# Choice of the biaxial strain in the (111) plane for a prescribed volume per atom of AlAs (zinc blende)

We determine the biaxial strain in the (111) plane at which the volume per atom of AlAs (zinc blende) reaches 23.654 Å³ within 0.050 Å³, using WC calculations in SIESTA. Calculations are available only at the following settings: -1, 0, +1 and +2 %.

The search starts at 0 %, giving 23.288 Å³. The result so far is too low. Given that stretching a crystal usually gives it more volume, +2 % is chosen next and yields 23.981 Å³. Taking the last two results as linear gives about +1.1 % for the target. The nearest available setting is +1 %, with 23.633 Å³. The target of 23.654 Å³ is thus reached within tolerance after three runs.